The question considered here is at which biaxial strain in the (010) plane the mean nearest-neighbour distance of Si3SnO8 (C2/m) reaches 1.7960 Å, to within 0.0020 Å. It is answered by calculations with r2SCAN in VASP. Only the settings -3, -2, -1 and 0 % are accessible to calculation.

The first run, at 0 %, gives 1.8035 Å. The next run uses -2 % and gives 1.7820 Å. This setting was chosen because the value so far was too high, and stretching a crystal usually moves its atoms apart. A linear estimate from the last two results places the target near -0.7 %. The run is therefore made at -1 %, the closest setting available, and yields 1.7967 Å. This result agrees with the target of 1.7960 Å within the tolerance, and the search ends after three runs.